Task: among 15 crystals of four elements, find one with a longitudinal speed of sound of 3.737 km/s, within 0.200 km/s. The longitudinal speed of sound is calculated one candidate at a time with PET-OMAD-S in UPET 0.3.1.

For all candidates, the mean atomic mass is available beforehand:

| candidate | mean atomic mass (u) |
|---|---|
| La2ZnNiSe6 (R-3) | 87.6 |
| Zr2TaC2N (P-3m1) | 66.9 |
| HfTaNb4N6 (Amm2) | 67.9 |
| Si4GeSn2C5 (Cm) | 40.2 |
| AlGa4As2P3 (Cm) | 54.9 |
| GaInSbP (Pmm2) | 84.3 |
| Li2AlGaTe4 (I-4) | 77.6 |
| In4Sb2AsP (P-42m) | 101.1 |
| Cd2Sn2AsP3 (C2) | 78.8 |
| BaSrHf2O6 (P4/mmm) | 67.8 |
| Ga3SbAsP (Imm2) | 72.8 |
| ZnH4SN2 (P2_1) | 16.2 |
| ZnWPb2O6 (Fm-3m) | 76.0 |
| Y2ScAlN4 (Cmmm) | 38.2 |
| AlIn6As2P5 (I4mm) | 72.9 |

The choice rests on earlier results for crystals of four elements. There, the longitudinal speed of sound is mostly lower where the mean atomic mass is higher. The first candidate is ZnH4SN2. Its longitudinal speed of sound comes out as 4.420 km/s. Above target, so Y2ScAlN4 is chosen for its higher mean atomic mass of 38.2 u. It yields 7.969 km/s. The rule of thumb fails for Y2ScAlN4, whose result drifted from the target. More than mean atomic mass is at work. To bring the value down, the next candidate has a higher mean atomic mass: In4Sb2AsP (101.1 u). It returns 3.752 km/s. With this result, the crystal sought is identified.